This section looks for a crystal among 14 films that contain silicon whose ionisation energy is 6.7 eV, give or take 0.2 eV. Candidates are calculated one by one with HSE06@PBE in GPAW. Before these calculations, all structures were relaxed with PBEsol.

The band gap of every candidate is already known from earlier calculations. The table below collects these values.

| candidate | crystal structure | film | band gap (eV) |
|---|---|---|---|
| Si2GeN4(010) | P2_1/m | 4.5 Å | 1.91 |
| SiGe(10-10) | wurtzite | 13.6 Å, H-capped | 1.34 |
| ZrSiC2(11-20) | P6_3mc | 8.2 Å | 1.66 |
| BaTlSiH(11-20) | P3m1 | 4.5 Å | 0.63 |
| SiC3(11-20) | R3m | 5.6 Å | 1.20 |
| Si3GeSn2(100) | Imm2 | 8.2 Å, H-capped | 1.51 |
| Si3Ge(100) | C2/m | 12.7 Å, H-capped | 1.44 |
| SrSiN2(010) | P2_1/c | 7.3 Å | 2.97 |
| SiGeN2O(001) | P2_1 | 19.2 Å | 4.27 |
| Mg2Si(110) | antifluorite | 11.2 Å | 0.74 |
| Si5S2O8(10-10) | – | 7 Å, S at the surface | 2.63 |
| LaTaSi2O8(100) | I-4m2 | 6.9 Å | 5.09 |
| SnSiO4(110) | C222_1 | 5.1 Å | 4.42 |
| ZnSiN2(11-20) | R3m | 4.6 Å | 2.36 |

The choice is guided by earlier results for films that contain silicon: those whose band gap is larger mostly have an ionisation energy that is higher. Starting with Mg2Si(110), the calculation gives 4.2 eV. Since the result is below the target, the next candidate should have a larger band gap. We pick Si5S2O8(10-10) (2.63 eV), which gives 7.4 eV. A linear estimate through the two most recent results gives a band gap of about 2.22 eV. Of the candidates still available, ZnSiN2(11-20) lies nearest at 2.36 eV, and its result is 6.6 eV. That makes it the crystal the search was after, and it ends after three runs.